Among 10 crystals of two elements, one is sought whose phonon-limited resistivity at 300 K lies within 1.00 μΩ cm of 19.17 μΩ cm. Each candidate is calculated in turn with PBEsol in the unnamed plane-wave code. The candidates and their Drude plasma energy, as obtained in earlier calculations, are set out below.

<table>
<tr><th>candidate</th><th>structure</th><th>Drude plasma energy (eV)</th></tr>
<tr><td>NbW4</td><td>R-3m</td><td>7.2</td></tr>
<tr><td>V2W</td><td>cubic Laves</td><td>4.5</td></tr>
<tr><td>Ta2Ni</td><td>I4/mcm</td><td>3.9</td></tr>
<tr><td>Ga2Au</td><td>antifluorite</td><td>7.6</td></tr>
<tr><td>NiRu</td><td>R-3m</td><td>7.6</td></tr>
<tr><td>ZrS</td><td>P4/nmm</td><td>6.3</td></tr>
<tr><td>Cu3Au</td><td>I4/mmm</td><td>8.0</td></tr>
<tr><td>Ir2Sb</td><td>antifluorite</td><td>6.8</td></tr>
<tr><td>SnAs</td><td>I4mm</td><td>7.2</td></tr>
<tr><td>HfH2</td><td>I4/mmm</td><td>4.0</td></tr>
</table>

For crystals of two elements, previous results show that the phonon-limited resistivity at 300 K is mostly lower where the Drude plasma energy is higher. The next candidate is chosen with this in mind. First to be calculated is ZrS, with 39.65 μΩ cm. This is too high, so a crystal with a higher Drude plasma energy is taken next: Cu3Au, with 8.0 eV. It gives 2.57 μΩ cm. The result falls short of the target. The next candidate therefore has a lower Drude plasma energy: Ir2Sb (6.8 eV), which gives 4.70 μΩ cm. No crystal was found to meet the target of 19.17 μΩ cm. According to the rule governing the search and the values obtained so far, the required Drude plasma energy lies between 6.3 eV and 6.8 eV, and none of the untried candidates lies within that span. Closest recorded value: 4.70 μΩ cm, for Ir2Sb.